Target volume per atom of CoNiSi4 (R-3m): scan over strain along [0001] under uniaxial stress

The aim was to find the strain along [0001] under uniaxial stress at which the volume per atom of CoNiSi4 (R-3m) reached 12.35 Å³, within 0.01 Å³. This was answered with LDA calculations in CP2K 2026.2. Only the settings -1.5, -0.75, 0, +0.75 and +1.5 % were available for the runs.

The first run, at 0 %, gave 12.33 Å³.

So far the value had been too low. It is known that stretching a crystal usually gives it more volume. On that basis +0.75 % was chosen next, and it gave 12.38 Å³. Neither 0 % nor +0.75 %, adjacent among the available settings, gave a result within the tolerance, although 12.35 Å³ lay between their results. Interpolating linearly between the two suggested about +0.30 %. The better result came from 0 %, with 12.33 Å³.